For ZrHf2SnS8 (P2/m), the aim is a density of 4.94 g/cm³, within 0.01 g/cm³. The biaxial strain in the (001) plane is varied, and each setting is calculated with PBE+D3(BJ) in GPAW 26.7.0. Runs can be carried out at 0, +1.2, +2.4 and +3.6 %, and at no other setting.

The first setting tried is 0 %. It gives 5.19 g/cm³. The value so far is too high. It is known that stretching a crystal usually lowers its density. The next run therefore uses +1.2 %, which gives 5.10 g/cm³. Fitting a straight line through the last two runs suggests about +3.3 %. At +3.6 %, the nearest available setting, the value is 4.94 g/cm³. This meets the target of 4.94 g/cm³ within the tolerance. Three runs were needed in total.